To find which of 13 crystals that contain germanium reaches a bulk modulus of 82.83 GPa to within 5.00 GPa, candidates were calculated in turn using LDA as implemented in GPAW.

The candidates and their formation energy, as known from earlier calculations, are set out below.

| candidate | structure | formation energy (eV/atom) |
|---|---|---|
| Ge5C3 | P-43m | 0.61 |
| HfGeO4 | I-4m2 | -2.83 |
| ZrHfGe2 | P4/mmm | -0.75 |
| SiGe | P3m1 | 0.02 |
| Si4Ge3C | P-43m | 0.21 |
| Mg2SiGeO6 | R3 | -2.80 |
| TiPdGe | half-Heusler | -0.69 |
| Si2GeSnC2 | P3m1 | 0.40 |
| WSiGe | I4mm | -0.21 |
| Si7Ge | P-43m | 0.01 |
| SiGe2Pb | P-4m2 | 0.20 |
| SrGeO3 | cubic perovskite | -2.61 |
| TaSi3Ge4 | P-43m | 0.43 |

Earlier results for crystals that contain germanium show that those with a higher formation energy mostly have a lower bulk modulus, and this trend guided the choice. For Mg2SiGeO6, the first crystal calculated, the bulk modulus is 203.96 GPa. The value being too high, the search turns to SiGe, which has a higher formation energy (0.02 eV/atom). Its calculated value is 85.95 GPa. SiGe meets the target with 85.95 GPa, after two runs.